We look for the thickness of a film with (100) faces at which Mg3Zn2O5 (C2/m) has a minimum direct gap of 0.266 eV. A deviation of up to 0.007 eV is accepted. Each run is a PBEsol calculation with Quantum ESPRESSO 7.5. The list of possible settings is fixed: 4.3, 8.7, 13 and 17.3 Å. Runs at other settings are not possible.

The search begins at 4.3 Å, with a result of 0.154 eV. The opening run used one end of the settings. Its value is below what we want. Only the settings on one side can help now. With 8.7 Å, the result is 0.167 eV. We moved in the right direction but fell short. So we go on to 17.3 Å. The result is 0.292 eV. The target lies between the results at 8.7 Å and 17.3 Å. So the next run is at 13 Å, between them. It gives 0.267 eV. This matches 0.266 eV within the tolerance. No further runs are needed.

This table gathers all runs described so far. Each row is one run, in order.

| thickness (Å) | minimum direct gap (eV) |
|---|---|
| 4.3 | 0.154 |
| 8.7 | 0.167 |
| 17.3 | 0.292 |
| 13 | 0.267 |